## Ti (hcp): choosing the pressure to obtain a given mean nearest-neighbour distance

Calculations with VASP 6.6.1, using SCAN, are employed to determine the pressure at which the mean nearest-neighbour distance of Ti (hcp) equals 2.7691 Å to within 0.0050 Å. Calculations are, however, available only at 0, 5, 10 and 15 GPa, so the answer must be drawn from these settings alone.

The first run, at 5 GPa, gives 2.8277 Å. Because pressure usually brings the atoms closer together, a value that is too high indicates which side of the range to explore. The next run, at 15 GPa, yields 2.7658 Å. With the target met to within the tolerance, nothing further is required.